# Search among crystals of space group I4/mmm that contain oxygen for a target elastic constant C33

This search runs through 13 crystals of space group I4/mmm that contain oxygen one at a time, calculating the elastic constant C33 with MACE-MPA-0 in MACE, until one gives 373.6 GPa within 7.0 GPa.

Known values of the volume per atom, from previous calculations, for all candidates:

```
candidate      volume per atom (Å³)
Ce2CuO4                      13.428
SrO2                         14.756
Gd2AsO2                      18.939
TaNbAl2Pb4O12                12.758
Sr3Ru2Br2O5                  17.680
La2PO2                       20.160
As2SeO2                      14.798
Li2Ta2CdO7                   12.186
Al2TeO2                      14.554
Y2NiO4                       12.146
Ba3Ru2O7                     14.903
Sr8Sb4H2O                    29.048
Rb2Li2Br2O                   25.332
```

Previous results on crystals of space group I4/mmm that contain oxygen indicate that the elastic constant C33 is mostly lower when the volume per atom is larger. This trend directs the search.

The search starts with Rb2Li2Br2O, which gives 29.1 GPa. Since the value is below the target, the search moves to a smaller volume per atom. Y2NiO4, at 12.146 Å³, yields 371.5 GPa. With this result inside the tolerance, the crystal is identified and the search is complete after two runs.